Exercise: at which shear strain between [11-20] and [1-100] does the minimum direct gap of GaAlN2 (P3m1) reach 2.78 eV, within 0.01 eV? We answer this with LDA calculations in VASP 6.6.1. Consider only 0, +2.25, +4.5 and +6.75 %, since runs at any other setting are not possible here.

We begin at 0 % and obtain 3.06 eV. At the outermost setting the value is too high. The remaining candidates all lie on one side, and the next is +4.5 %. This run gives 2.89 eV.

A linear estimate based on the last two runs gives about +7.4 %. At +6.75 %, the nearest available setting, the result is 2.78 eV. The value is accepted. In total, three runs were made.